At which strain along [11-20] under uniaxial stress does the uniaxial stress of HgSiPN (P3m1) come to −1.1 GPa, within 0.2 GPa? The question is addressed by calculations with rSCAN, carried out in VASP. Runs can be carried out at -1.5, -0.75, +0.75 and +1.5 %, and at no other settings.

At +1.5 %, the initial calculation yields 1.9 GPa.

As the result is too high and more stretching needs more tensile stress, the search moves to −0.75 %. That run gives −1.0 GPa.

This lies within the tolerance, and the search ends.